Calculations with PBEsol in Quantum ESPRESSO 7.5 are used to find the pressure at which the minimum direct gap of LiBr (rock salt) equals 5.982 eV to within 0.020 eV. Only 0, 5, 10 and 15 GPa are available as settings for the runs.

Run 1 at 0 GPa: 4.985 eV.

Setting 10 GPa was chosen next. The first run, at the end of the available range, had given a value below the target, which leaves only settings on one side. The run with 10 GPa gives 5.969 eV.

That meets the target of 5.982 eV within the set tolerance, so no further runs are needed.